# Adjusting the pressure to obtain a chosen mean nearest-neighbour distance for HfMoO5 (C2)

At which pressure does the mean nearest-neighbour distance of HfMoO5 (C2) come to 1.871 Å, within 0.001 Å? This is determined here by calculations with PET-MAD-S 1.6, carried out in UPET. Only the settings 0, 2, 4 and 8 GPa were available for the runs.

At 0 GPa, the first calculation gives a value of 1.876 Å. At this point the result is too high. It is known that pressure usually brings the atoms closer together. This points the search toward 2 GPa, where the value is 1.873 Å.

A straight line through the last two runs reaches the target at about 3.3 GPa. The nearest available setting is 4 GPa, which gives 1.871 Å. The result lies within the tolerance, and the search is complete after three runs.